**Transverse speed of sound across crystals that contain arsenic: search for a target value**

Among 16 crystals that contain arsenic, I searched for one whose transverse speed of sound is 2.508 km/s to within 0.100 km/s. Each candidate was calculated separately with PET-OMAD-S in UPET 0.3.1.

I start from the volume per atom of the candidates, which earlier calculations have already determined. The values are listed below.

```
candidate        structure  volume per atom (Å³)
NbAs                I4_1md                17.209
Lu2VAsO8             I-4m2                12.967
BAs            zinc blende                13.633
Al2In2SbAs3           Amm2                26.932
Ga4In3Sb2As5           R3m                26.758
Ga3As2P               P3m1                21.805
Ga7Sb6As               R3m                27.673
Al6SbAsP4             C222                22.118
B4AsP3                  Cm                12.067
Sr3Zn6Sb3As2P         P31m                23.711
La2SbAs             P4/mmm                31.546
B3SbAsP               P3m1                14.261
Ga3SbAsP              Imm2                23.567
MgSiAsP         I2_12_12_1                21.956
Ga3InAs4             P-43m                24.064
In4Sb2AsP            P-42m                30.518
```

I guide the choice by a trend seen in earlier results for crystals that contain arsenic: those with a larger volume per atom mostly have a lower transverse speed of sound.

My first calculation was for NbAs. It gave 3.046 km/s. To bring the value down, I picked Ga3As2P, with a larger volume per atom (21.805 Å³), and got 2.791 km/s. Linear estimate: volume per atom of about 26.906 Å³. Nearest remaining candidate: Al2In2SbAs3, 26.932 Å³. Result: 2.354 km/s. The two latest results, joined by a straight line, point to a volume per atom of roughly 25.125 Å³. I chose Ga3InAs4, whose volume per atom of 24.064 Å³ is closest, and got 2.459 km/s. This is the crystal the search was meant to find, and no further candidates need checking.